Which of 11 films that contain barium has an ionisation energy of 4.110 eV, within 0.200 eV? I calculate the ionisation energy with PBE in GPAW, one candidate at a time. Here is the band gap of each candidate, as known from previous calculations.

| candidate | crystal structure | film | band gap (eV) |
|---|---|---|---|
| BaAg2SnS4(001) | I222 | 4.2 Å | 1.90 |
| Ba2SO(11-20) | P3m1 | 6.9 Å | 2.05 |
| Ba2InBi(110) | Amm2 | 7.2 Å | 0.18 |
| BaWO4(001) | I4_1/a | 6.5 Å | 4.56 |
| BaCd2Sb2(10-11) | P-3m1 | 11.2 Å | 0.48 |
| Ba2ZnMoO6(110) | Fm-3m | 8.7 Å | 1.57 |
| BaBrCl(100) | P4/nmm | 4.9 Å | 5.18 |
| BaCeO2F2(11-20) | R3m | 4.1 Å | 2.14 |
| BaGaCuP2(100) | I-4m2 | 7.9 Å | 0.27 |
| Ba2Sn(010) | Pnma | 11.4 Å | 0.21 |
| BaCd2TeC(11-20) | P3m1 | 4.4 Å | 0.69 |

Among films that contain barium, earlier results show that a larger band gap mostly comes with a higher ionisation energy. So I use the band gap to decide which candidate to try. The first candidate is Ba2SO(11-20), and its ionisation energy comes out as 3.788 eV. The result is below the target. I therefore choose BaWO4(001), with a larger band gap of 4.56 eV, and get 6.830 eV. The last two results, joined by a straight line, point to a band gap of about 2.32 eV. I pick BaCeO2F2(11-20), the nearest remaining candidate with 2.14 eV, which gives 5.155 eV. At this point I have to report that the search found nothing. From the rule I followed and the results collected, the band gap of the wanted crystal should lie between 2.05 eV and 2.14 eV. No candidate still on my list has a band gap in that range. For comparison, the closest result was Ba2SO(11-20)'s, 3.788 eV.